We searched 14 crystals that contain arsenic for a minimum direct gap of 1.651 eV (within 0.060 eV). The minimum direct gap of each candidate was computed in turn with WC in FLEUR MaX-R8.1. All structures were taken from an earlier relaxation with PBEsol. The table below gives the mean atomic mass of each candidate, which is known beforehand.

| candidate | structure | mean atomic mass (u) |
|---|---|---|
| KCdAs | P4/nmm | 75 |
| Al2Ga2SbAsP2 | Cm | 57 |
| AlGa2As3 | I-4m2 | 65 |
| BAs | zinc blende | 43 |
| NaLi2As | Heusler | 28 |
| B2SbAs | R3m | 55 |
| B3AsN2 | I-4m2 | 23 |
| Al2SbAs | P-4m2 | 63 |
| AlInSbAs | Pmm2 | 85 |
| Al4AsP3 | I-42m | 34 |
| NaMgAs | P4/nmm | 41 |
| AlInAsP | P3m1 | 62 |
| Ca3AsBr3 | Pm-3m | 62 |
| KZnAs | P-6m2 | 60 |

Earlier work on crystals that contain arsenic shows that their mean atomic mass and minimum direct gap mostly move in opposite directions: a higher mean atomic mass tends to mean a smaller minimum direct gap. This informs our choice. The search starts with Al2SbAs, which gives 0.637 eV. To bring the result up, we pick a crystal with a lower mean atomic mass, namely NaMgAs (41 u), and obtain 1.010 eV. This is too low, so we turn to a crystal with a lower mean atomic mass: NaLi2As, whose mean atomic mass is 28 u. It gives 1.613 eV. NaLi2As meets the target with 1.613 eV, after three runs.